Which of 12 films that contain tellurium has an ionisation energy of 5.58 eV, within 0.04 eV? We calculate the ionisation energy one candidate at a time with HSE06 in VASP 6.6.1. Structural relaxation was done beforehand, with PBEsol. For each candidate, the band gap from earlier calculations is listed here.

| candidate | crystal structure | film | band gap (eV) |
|---|---|---|---|
| InTlTe2(101) | I4/mcm | 8.1 Å | 1.38 |
| TiPtSn2Te8(110) | – | 11 Å, Ti at the surface | 0.86 |
| GaCuTeS(11-20) | R3m | 7.9 Å | 1.61 |
| Ru2Te3S(010) | – | 13 Å, S at the surface | 0.66 |
| GeSn4Te2S3(010) | R3m | 8.3 Å | 1.23 |
| YAgTe2(100) | P-42_1m | 13.8 Å | 1.51 |
| Ga2Cu2Te3S(110) | – | 8 Å, S at the surface | 1.81 |
| Sn3Te2Se(10-10) | P-3m1 | 15.1 Å | 0.33 |
| Cd3Te2Se(100) | I-4m2 | 9.0 Å | 2.14 |
| Cd3TeSe2(10-10) | – | 11 Å, Te at the surface | 1.58 |
| Ag6TeO6(10-11) | R-3 | 10.0 Å | 1.18 |
| RbHfAgTe3(001) | P2_1/m | 10.0 Å | 1.48 |

Among films that contain tellurium, a larger band gap has mostly gone with a higher ionisation energy in earlier results, and this guides which candidate we try.

For Cd3Te2Se(100), the first crystal calculated, the ionisation energy is 5.84 eV. That result is too high, so a crystal with a smaller band gap comes next: Ga2Cu2Te3S(110), whose band gap is 1.81 eV. It gives 5.56 eV. The result is close enough to 5.58 eV, so we have found the crystal we were after.